Search for the biaxial strain in the (001) plane that gives KFeSe2 (C2/c) a target density

At which biaxial strain in the (001) plane does KFeSe2 (C2/c) have a density of 3.876 g/cm³? A deviation of up to 0.020 g/cm³ is accepted. The search uses PBE calculations run in VASP. Calculations can be performed at -3, -1.5, 0, +1.5 and +3 % and at no other setting.

Run 1: -3 %. Result: 3.967 g/cm³. The last result was too high. It follows from physics that stretching a crystal usually lowers its density. The search accordingly proceeds to -1.5 %. The run gives 3.875 g/cm³. This matches the target of 3.876 g/cm³ closely enough. The search ends. An exact 3.876 g/cm³ would follow at roughly -1.52 %, by interpolation between runs.